## Choosing the biaxial strain in its plane that gives NiPtO4 (single layer) a wanted mean nearest-neighbour distance

This search concerns NiPtO4 (single layer) and its mean nearest-neighbour distance. The target is 1.9241 Å, with a tolerance of 0.0020 Å. The setting to vary is the biaxial strain in its plane, and the runs use PBEsol in GPAW. Calculations are available only at 0, +1, +2 and +4 %.

The search starts at 0 %. The result is 1.9076 Å. At this point the value is too low. The relevant fact is that stretching a crystal usually moves its atoms apart. This points to +1 % as the next setting. The run gives 1.9157 Å. Drawing a straight line through the last two results gives about +2.0 % for the target. The nearest setting available is +2 %. It yields 1.9245 Å. With 1.9245 Å at +2 %, the target is met. The search took three runs.